Progress report: searching crystals of three elements for a given effective electron mass

My aim is a crystal among 11 crystals of three elements with an effective electron mass of 0.144 mₑ, give or take 0.030 mₑ. I run PBE calculations in Quantum ESPRESSO 7.5 for one candidate after another.

Before choosing, I collected the minimum direct gap of each candidate from earlier calculations, as shown in the following table.

```
candidate         minimum direct gap (eV)
Zn3Te2S (I-4m2)                      1.00
Na2NiF6 (Fm-3m)                      1.60
MgZn5O6 (P-3m1)                      1.15
LaAlO3 (R-3c)                        4.10
Y2Zr2O7 (Fd-3m)                      2.93
Mg2PBr (R3m)                         0.45
Li2ZnO2 (P2_1/c)                     2.36
SrCaF4 (R-3m)                        6.93
AlInO3 (R32)                         2.64
SrMg2Bi2 (P-3m1)                     0.41
Zn5SeS4 (R3m)                        1.45
```

Earlier results for crystals of three elements indicate that the effective electron mass tends to be larger when the minimum direct gap is larger, so I chose candidates with this in mind.

The first calculation, for LaAlO3, gives 0.907 mₑ. Since the result is too high, I moved to Zn5SeS4, whose minimum direct gap is smaller at 1.45 eV. The result is 0.151 mₑ. This crystal meets the target of 0.144 mₑ, and I stopped the search here.